Runs with PBEsol in VASP 6.6.1 search for the share of In replaced by Al that brings the lattice parameter a of In2CuAuTe4 (I-4) to 8.823 Å, within 0.010 Å. At 0, 25, 50, 75 and 100 % a run is possible, and at no other setting.

The first run, at 50 %, gives 8.744 Å. Too low so far. With a single point the direction is unknown, so 100 % is tried next, giving 8.630 Å. By a linear estimate, the target lies near 15 %. The next run uses the nearest setting, 25 %, and returns 8.817 Å. Here the search ends, since the result is within the tolerance.